## Finding the strain along [0001] under uniaxial stress at which MgSiSbN (P3m1) reaches a chosen volume per atom

The aim here is to find the strain along [0001] under uniaxial stress at which the volume per atom of MgSiSbN (P3m1) reaches 19.256 Å³, within 0.030 Å³. This is done with calculations using PBEsol in Quantum ESPRESSO 7.5. Calculations can only be carried out at the following settings: -2, -1, 0, +1 and +2 %.

The value at 0 %, the first setting tried, is 19.553 Å³. Because stretching a crystal usually gives it more volume, and the value at this point is too high, it makes sense to move to −1 %. This run gave 19.411 Å³. Following a straight line through the last two points, the target should be reached at about −2.1 %. At −2 %, the closest setting available, the result is 19.271 Å³. With this value inside the tolerance, the search is finished.